Which strain along [001] under uniaxial stress brings the minimum direct gap of SrTe (rock salt) to 3.416 eV? We accept anything within 0.008 eV. To find out, we run G0W0@PBE in VASP. The atoms were not relaxed in these runs. That step had been done before, with PBEsol. There are runs at -3, -2, -1 and 0 %. Those are the only settings we can use.

The first run is at -1 %. It gives 3.467 eV. We are above the target. To learn which way to move, we run at -3 %. The result is 3.392 eV. From a straight line through the last two runs, the target sits at roughly -2.4 %. Running at -2 %, the closest option, gives 3.430 eV. The target 3.416 eV is between two neighbouring settings, -3 % and -2 %. Each result is outside the tolerance. The closer of the two is -2 %, which gives 3.430 eV. If we connect the two results with a straight line, it reaches the target at about -2.4 %.

Here are all the runs from above, in the order they were made.

| strain (%) | minimum direct gap (eV) |
|---|---|
| -1 | 3.467 |
| -3 | 3.392 |
| -2 | 3.430 |